## Crystals that contain tantalum: locating a crystal with a chosen effective electron mass

We search 12 crystals that contain tantalum for an effective electron mass of 0.64 mₑ. The tolerance is 0.02 mₑ. Candidates are calculated one after the other with PBE in SIESTA. The structures come from an earlier relaxation with PBEsol. The table lists the minimum direct gap of each candidate, taken from earlier calculations.

```
candidate,structure,minimum direct gap (eV)
K2TaNbO6,Pm,2.130
ScTaO4,P-4m2,2.948
TaInC2,P6_3mc,1.724
LaMg2TaO6,C2/m,3.272
Ta3NbO10,Pm,2.721
ScTaO4,C2/m,4.099
Na2TaNbO6,R3,2.577
CsLiTaNbO6,R3m,2.739
LiLa2TaO6,P2_1/c,4.018
Ta2O5,Pmmn,2.732
Ba2YTaO6,P4/mmm,2.495
TaNbO5,P2_1/m,2.749
```

For crystals that contain tantalum, minimum direct gap and effective electron mass mostly rise together in earlier results. A larger minimum direct gap therefore suggests a larger effective electron mass.

1. First, Ta2O5: the effective electron mass is 0.41 mₑ.
2. Below the target, the search moves to a larger minimum direct gap and takes ScTaO4 (P-4m2) (2.948 eV). This gives 0.65 mₑ.

It meets the target within the tolerance. The search ends after two runs.